**Sb2Te3 (single layer): solving for the biaxial strain in its plane that yields a given band gap**

Goal of this workflow: a band gap of 0.81 eV (within 0.03 eV) for Sb2Te3 (single layer), reached by adjusting the biaxial strain in its plane. Each run is an r2SCAN+D3(BJ) calculation in VASP 6.6.1. The structures used here were relaxed beforehand with PBEsol. Only the following settings are available for runs: 0, +1.5, +3 and +6 %.

We start at 0 % and get 0.96 eV. With the first run at the end of the range already too high, every remaining candidate lies on one side. The workflow picks +3 % and obtains 0.63 eV.

Drawing a straight line through the last two points puts the target near +1.4 %. We run at +1.5 %, the closest setting we can use, and get 0.79 eV. That is close enough to 0.81 eV, and the search ends after three runs.